## Looking through crystals that contain phosphorus for a given bulk modulus

I looked for a crystal among 9 crystals that contain phosphorus whose bulk modulus is 94.45 GPa, allowing 3.00 GPa either way, using LDA in CP2K 2026.2 on one candidate at a time.

The volume per atom of each candidate is known from earlier calculations:

\begin{tabular}{lr}
\hline
candidate & volume per atom (Å³) \\
\hline
Al4AsP3 (Pm-3m) & 16.181 \\
GaIn3P4 (P-43m) & 23.516 \\
Al3BAs2P2 (Fmm2) & 18.596 \\
GaInSbP (Pmm2) & 26.230 \\
GaIn2Sb2P (I-4m2) & 28.675 \\
GaBP2 (P-4m2) & 15.196 \\
B2PN (R3m) & 8.523 \\
AlIn2AsP2 (I-4m2) & 23.936 \\
In3SbP2 (P3m1) & 27.691 \\
\hline
\end{tabular}

For crystals that contain phosphorus, earlier results suggest that the bulk modulus is mostly lower when the volume per atom is larger. I pick the next candidate with this in mind. The first run, on GaIn2Sb2P, gives 56.12 GPa. That is too low, so I take a crystal with a smaller volume per atom: AlIn2AsP2, with 23.936 Å³. It gives 72.37 GPa. Drawing a straight line through the two most recent results, the target corresponds to a volume per atom of roughly 17.497 Å³. Of the candidates left, Al3BAs2P2 (18.596 Å³) is nearest, and its result is 94.55 GPa. That matches the target of 94.45 GPa, so the search ends here after three runs.